Tuning the volume per atom of Y2AgGe2 (P4/mbm) by biaxial strain in the (100) plane

At what biaxial strain in the (100) plane does Y2AgGe2 (P4/mbm) have a volume per atom of 21.650 Å³, within 0.040 Å³? Calculations with PBE in GPAW answer this. Calculations are available only at the following settings: -1, 0, +1 and +2 %.

The first run, at 0 %, gives 21.856 Å³. It is known that stretching a crystal usually gives it more volume. With the current value too high, the next run uses -1 % and yields 21.622 Å³. With that, the result lies within the tolerance, and the search stops after two runs.